Among 9 films that contain iron, we look for a net spin moment per atom of 1.34 μB, within 0.07 μB. Calculations with PBEsol in GPAW test the candidates one after another.

Below is the density of states near the Fermi level of each candidate, taken from earlier calculations.

| candidate | crystal structure | film | DOS within 0.2 eV of the Fermi level (states/eV per atom) |
|---|---|---|---|
| LaFe2BiP(101) | – | 7 Å, Bi at the surface | 0.66 |
| Fe5Ni2(100) | C2/m | 4.1 Å | 1.20 |
| FeGe2(101) | I4/mcm | 9.4 Å | 0.58 |
| FeCo(001) | P2/c | 8.0 Å | 0.98 |
| Fe2AsI(11-20) | P-6m2 | 5.6 Å | 0.69 |
| Fe2As(100) | P4/nmm | 8.9 Å | 0.96 |
| FeCoB2(100) | Pmn2_1 | 7.5 Å | 0.60 |
| FeCo2NiB2(110) | Fmm2 | 5.4 Å | 0.81 |
| Fe2NiSi(110) | F-43m | 7.9 Å | 0.86 |

The choice is guided by earlier results. In films that contain iron, a higher density of states near the Fermi level mostly comes with a larger net spin moment per atom.

1. First up: Fe2NiSi(110), with a net spin moment per atom of 1.18 μB.
2. This falls short. A higher density of states near the Fermi level should help, so Fe2As(100) is tried. Its density of states near the Fermi level is 0.96 states/eV per atom, its result 1.29 μB.

It meets the tolerance. This crystal is the answer, found after two runs.